The task is to find, among 10 crystals of space group R-3m, one with a minimum direct gap of 4.092 eV within 0.100 eV. Candidates are calculated one by one with HSE06@PBE in GPAW 26.7.0. The crystal structures were relaxed with PBE beforehand.

Known values of the mean atomic mass for all candidates:

```
candidate  mean atomic mass (u)
Mg2PBr                       40
K4CdP2                       47
SrMgS2                       44
Cs5AuSb2                    138
CaMgS2                       32
LiBiSe2                      93
BaMgS2                       56
SrSnSe2                      91
SrCN2                        32
SiC                          20
```

For crystals of space group R-3m, earlier results link a higher mean atomic mass to a smaller minimum direct gap in most cases. The choice of the next candidate follows this trend.

For the first candidate, BaMgS2, the minimum direct gap comes out as 3.561 eV.

This is too low, so the next candidate has a lower mean atomic mass: SrMgS2, at 44 u. It gives 4.075 eV.

This is the crystal that was looked for, and the search stops here.